Using UPET with PET-OMat-S, we search for the strain along [100] under uniaxial stress that brings the volume per atom of Ti4CN3 (C2/m) to 9.724 Å³ within 0.006 Å³. The accessible settings are restricted to -0.8, 0, +0.8 and +1.6 %.

A first calculation at 0 % yields 9.762 Å³. The result so far is too high. Given that stretching a crystal usually gives it more volume, −0.8 % is run next and yields 9.721 Å³. This satisfies the tolerance, and the search is complete after two runs.